Our target is a transverse speed of sound of 3.39 km/s, with a tolerance of 0.10 km/s, somewhere among 15 crystals of space group Fm-3m. We calculate the candidates one by one with r2SCAN in VASP 6.6.1.

The table below lists the mean nearest-neighbour distance of every candidate, as known from earlier calculations.

```
candidate   mean nearest-neighbour distance (Å)
W3Mo                                      2.744
Sr2FeRuO6                                 2.120
Cs2AgBiBr6                                3.057
Ba2AlOsO6                                 2.132
Ba2YBiO6                                  2.296
BaGe2PbO6                                 2.102
Sr2LuFeO6                                 2.074
Cs2NbSbO6                                 2.222
Rb2TiCl6                                  2.613
K2TaNbO6                                  2.164
BaNb2PbO6                                 2.209
Cs2SnI6                                   3.175
VMo3                                      2.694
Rb2PbCl6                                  2.782
K2SnCl6                                   2.684
```

For crystals of space group Fm-3m, earlier results suggest that the transverse speed of sound is mostly lower when the mean nearest-neighbour distance is larger. The choice of candidates follows this trend.

The first candidate is Rb2PbCl6, and its transverse speed of sound comes out as 1.42 km/s. Too low, so we choose a smaller mean nearest-neighbour distance. The next candidate is K2TaNbO6 (2.164 Å), which gives 4.70 km/s. Fitting a straight line to the last two results places the target at a mean nearest-neighbour distance of about 2.411 Å. Ba2YBiO6, at 2.296 Å, is the closest of those left, and its result is 3.30 km/s. This crystal therefore meets the target of 3.39 km/s, and the search is complete after three runs.